The question is which pressure brings the basal-plane Drude plasma energy of Pt2Si (I4/mmm) to 6.043 eV, with a tolerance of 0.007 eV. It is answered with PBE calculations in VASP 6.6.1. Only the following settings can be computed: 0, 2.5, 5 and 10 GPa.

Starting at 0 GPa, the result is 5.906 eV. Starting from an extreme setting gave a value that is too low. That leaves settings on one side only, and the next run, with 5 GPa, gives 5.991 eV.

A straight line through the last two runs reaches the target at about 8.1 GPa. The nearest available setting is 10 GPa, which gives 6.045 eV. This meets the target within the tolerance. The search ends after three runs.